For NiCu3 (Pmmm), the aim is a mean nearest-neighbour distance of 2.523 Å, within 0.002 Å. The question is what biaxial strain in the (001) plane gets there, and PBE calculations in VASP 6.6.1 answer it. The search is confined to -3.6, -2.4, -1.2 and 0 %, as these are the only settings at which runs can be made.

To begin with, a calculation at 0 % yields 2.527 Å. It is well established that stretching a crystal usually moves its atoms apart. Given that the current value is too high, -1.2 % is the natural next choice, and it yields 2.516 Å. The two neighbouring settings -1.2 % and 0 % straddle the target of 2.523 Å, but neither result is close enough to count. The smaller miss belongs to 0 %, with 2.527 Å. Joining the two results with a straight line puts the target at about -0.4 %.